Search over share of O replaced by F for MgO (rock salt). Target maximum gap near the Fermi level: 4.5 eV ± 0.1 eV. Method PBEsol, program VASP. The available settings are 0, 6.25, 12.5 and 25 %, and no others can be run.

The starting run, at 0 %, yields 4.7 eV. Too high on the first run, which already used an extreme setting. The search can only continue on the opposite side. 12.5 % gives 3.6 eV.

Next setting 6.25 %, between 0 % and 12.5 %. Result: 4.1 eV. 0 % and 6.25 % are adjacent settings whose results enclose 4.5 eV. Neither is within tolerance, so the search stops without a match. 0 % is nearer, at 4.7 eV. By linear interpolation the target would be reached at about 2.1 %.